We search 11 crystals that contain tin for a maximum zone-centre phonon frequency without LO shift of 270.35 cm⁻¹, within 10.00 cm⁻¹, calculating one candidate at a time with rev-vdW-DF2 in VASP.

For reference, the table lists the mean nearest-neighbour distance of each candidate, taken from earlier calculations.

| candidate | structure | mean nearest-neighbour distance (Å) |
|---|---|---|
| MgSnO2 | P4mm | 2.0632 |
| MgSnS2 | P4mm | 2.5522 |
| ZnSnSeS | P-6m2 | 2.5050 |
| Mg2CdSnO4 | Pm | 2.0996 |
| SnPbO3 | P4mm | 2.1524 |
| ZnSnO3 | R3m | 2.0497 |
| HfSnSe2S2 | P-3m1 | 2.6361 |
| SrSnCO | P3m1 | 2.2087 |
| CdSn3O4 | P4mm | 2.2302 |
| CaSnO2 | P4mm | 2.2155 |
| SnS | P4/nmm | 2.7409 |

For crystals that contain tin, earlier results indicate that the mean nearest-neighbour distance and the maximum zone-centre phonon frequency without LO shift mostly move in opposite directions, with a larger mean nearest-neighbour distance going with a lower maximum zone-centre phonon frequency without LO shift. We let this guide the search.

We start with ZnSnSeS and obtain a maximum zone-centre phonon frequency without LO shift of 358.21 cm⁻¹.

The value is too high. A larger mean nearest-neighbour distance should help, so we take HfSnSe2S2, whose mean nearest-neighbour distance is 2.6361 Å, and obtain 332.31 cm⁻¹.

Since the result is above the target, we turn to a crystal with a larger mean nearest-neighbour distance, namely SnS (2.7409 Å). It gives 196.42 cm⁻¹.

After three runs, the search stops without finding the crystal it was meant to find. The rule behind the search and the values obtained so far place the wanted mean nearest-neighbour distance between 2.6361 Å and 2.7409 Å, but no remaining candidate has a mean nearest-neighbour distance in that range. Of the crystals computed, HfSnSe2S2 came closest, with 332.31 cm⁻¹.